### Transverse strain of V3Al3N8 (P-6) as a function of strain along [1-100] under uniaxial stress

We determine, with MACE-MPA-0 calculations in MACE, the strain along [1-100] under uniaxial stress that brings the transverse strain of V3Al3N8 (P-6) to 0.610 % within 0.060 %. The available settings are limited to -1.6, -0.8, +0.8 and +1.6 %.

The search begins at +1.6 %, with a result of -0.589 %. So far the value is too low. The next setting, -0.8 %, is chosen on the side indicated by the fact that a crystal that is stretched in one direction usually shrinks across it, and it gives 0.298 %. Drawing a straight line through the last two results gives about -1.64 % for the target. We use -1.6 %, the nearest available setting, and obtain 0.579 %. The result lies within the tolerance, so the search stops here.